### Looking through single layers for the target effective electron mass

This search covers 12 single layers. The aim is an effective electron mass of 0.54 mₑ, within 0.01 mₑ, calculated with r2SCAN+D3(BJ) in VASP, one crystal after another.

Earlier calculations give the minimum direct gap for each candidate, listed in the table below.

```
candidate   minimum direct gap (eV)
SiP2                          1.734
ZrNCl                         2.467
W2MoSeS5                      1.847
WMoTeSe3                      1.428
WMoSe4                        1.597
PtSnS4                        1.991
Sn4TeSe4S3                    1.048
InSiTe3                       1.174
YCl3                          5.587
Pt2Sn2SeS7                    2.188
BiClO                         3.957
BiSb5Te9                      1.039
```

The choice follows a trend from earlier results: in single layers, the minimum direct gap and effective electron mass mostly rise together, so a larger minimum direct gap points to a larger effective electron mass.

First candidate: BiSb5Te9. Its effective electron mass comes out at 0.11 mₑ. The result lies below the target. Next is ZrNCl, whose minimum direct gap is larger (2.467 eV), and it yields 0.54 mₑ. This crystal is the one the search looks for, so it stops here.